Can one of 10 crystals of four elements reach a longitudinal speed of sound of 5.7 km/s? A match within 0.1 km/s counts. We test candidates one after another with SevenNet-l3i5, run in SevenNet 0.13.0. Earlier calculations give the mean nearest-neighbour distance of each candidate. The table lists them.

<table>
<tr><th>candidate</th><th>mean nearest-neighbour distance (Å)</th></tr>
<tr><td>ScGa2InSe6 (P-3m1)</td><td>2.589</td></tr>
<tr><td>Mg2ZnSnO4 (Cmmm)</td><td>2.212</td></tr>
<tr><td>Li4ZrS3O (Cmc2_1)</td><td>2.182</td></tr>
<tr><td>Ca2NbAlO6 (Fm-3m)</td><td>2.070</td></tr>
<tr><td>AlCoNiRe (P4mm)</td><td>2.492</td></tr>
<tr><td>Nb2VCN2 (I4mm)</td><td>2.110</td></tr>
<tr><td>SrHf2SnO6 (P4/mmm)</td><td>2.237</td></tr>
<tr><td>Zn4SiGeO8 (I-4)</td><td>1.793</td></tr>
<tr><td>Sr2NbAlO6 (P4/mmm)</td><td>2.105</td></tr>
<tr><td>CoNiMoSi6 (I4mm)</td><td>2.355</td></tr>
</table>

A rule of thumb guides the next pick. In earlier results for crystals of four elements, those with a larger mean nearest-neighbour distance mostly have a lower longitudinal speed of sound.

First up is Nb2VCN2, with a longitudinal speed of sound of 7.6 km/s. The result is above the target. We turn to a crystal with a larger mean nearest-neighbour distance: CoNiMoSi6, at 2.355 Å. Its result is 6.7 km/s. Too high. AlCoNiRe has a larger mean nearest-neighbour distance, namely 2.492 Å, so it comes next. It gives 5.8 km/s. The result is within the tolerance of the target value. This crystal is the answer.